Determination of the share of S replaced by Se that gives BaS2 (C2/c) a specified formation energy

At which share of S replaced by Se does the formation energy of BaS2 (C2/c) come to -1.6650 eV/atom, within 0.0040 eV/atom? Calculations with PET-MAD-S 1.6, performed in UPET 0.3.1, are used to answer this. Only the following settings can be evaluated: 0, 25, 50, 75 and 100 %.

An initial run is made at 0 % and gives -1.7295 eV/atom. With the first run at the limit of the range giving too low a value, the remaining settings all lie on one side of it. Of these, 25 % is taken next. The result is -1.6956 eV/atom. Using a linear estimate from the last two runs, the target lies at about 48 %. The nearest available setting, 50 %, gives -1.6635 eV/atom. This meets the tolerance, and the search is complete after three runs.